Finding a match in mean nearest-neighbour distance among crystals of space group I-42m

The question is which of 16 crystals of space group I-42m has a mean nearest-neighbour distance of 2.56 Å, within 0.02 Å. I calculated the mean nearest-neighbour distance with PET-MAD-S 1.6 in UPET, one candidate at a time.

Here are the candidates with their known mean atomic mass:

| candidate | mean atomic mass (u) |
|---|---|
| MgAg2GeSe4 | 79 |
| Na2SrSnS4 | 48 |
| Li2HgPbTe4 | 117 |
| Zn2InAgSe4 | 84 |
| Zr3GeO8 | 40 |
| Zn2InCuSe4 | 78 |
| ZrHf2SnO8 | 58 |
| Li2CdSiS4 | 35 |
| HfSn3O8 | 55 |
| AlGaIn2S4 | 57 |
| AlGa6InAs8 | 72 |
| TiAg4Se4 | 88 |
| Mg2GaAuS4 | 55 |
| K3VO4 | 29 |
| Li3PS4 | 23 |
| Au3AsSe4 | 123 |

The earlier results for crystals of space group I-42m point to a trend: a higher mean atomic mass mostly goes along with a larger mean nearest-neighbour distance. That's what guides the choice here.

The first candidate is AlGa6InAs8, and its mean nearest-neighbour distance comes out at 2.47 Å.

That's too low, so next is a crystal with a higher mean atomic mass: MgAg2GeSe4, at 79 u. It gives 2.48 Å.

Too low. Moving to a higher mean atomic mass, the next candidate is TiAg4Se4 (88 u), which gives 2.54 Å.

This crystal fits 2.56 Å, which means the search is over after three runs.